Crystals that contain gallium: a search by formation energy

The task is to find, among 11 crystals that contain gallium, a crystal whose formation energy is -0.14 eV/atom within 0.02 eV/atom. I run LDA in CP2K for one candidate after another. The table below lists the mean nearest-neighbour distance of each candidate, taken from earlier calculations.

```
candidate	structure	mean nearest-neighbour distance (Å)
Ga6AsP5	P-4m2	2.350
Y6GaPbC2	P4/mmm	2.581
GaB5P3N3	Amm2	1.606
Sc2Al6Ga3InP12	P1	2.362
GaIn5Bi6	P-4m2	3.041
Ga4SbAsP2	P-42m	2.408
AlGa4Sb5	R3m	2.624
AlGaIn2AsN3	Pm	2.027
Ga3In2SbAs4	R3m	2.507
VGaSi2O8	I-4m2	1.663
AlGa5Sb6	P31m	2.621
```

In earlier results for crystals that contain gallium, the mean nearest-neighbour distance and the formation energy mostly rise together: a larger mean nearest-neighbour distance usually means a higher formation energy. I let this guide the search.

The first candidate is GaIn5Bi6, and its formation energy comes out as 0.00 eV/atom.

Since the value is too high, I move to AlGa5Sb6, whose mean nearest-neighbour distance is smaller at 2.621 Å. The result is -0.15 eV/atom.

This is the crystal I was looking for, so the search ends after two runs.